The aim here is to find the share of Cu replaced by Fe at which Y3Cu2 (P6_3/m) has a volume per atom of 21.8 Å³, give or take 0.1 Å³. Each run uses PBEsol in Quantum ESPRESSO. Runs can be done only at 0, 25, 50 and 75 %, and at no other settings.

At 75 %, the first result is 21.5 Å³. Run one used an extreme setting, and its value was too low. That leaves settings on one side only, and 50 % comes next, giving 22.0 Å³. This one has no exact answer. 50 % and 75 % sit next to each other and their results enclose 21.8 Å³, but both are outside the tolerance. 50 % gives the closest value, 22.0 Å³. Drawing a straight line between the two results, the target would be reached at around 60 %.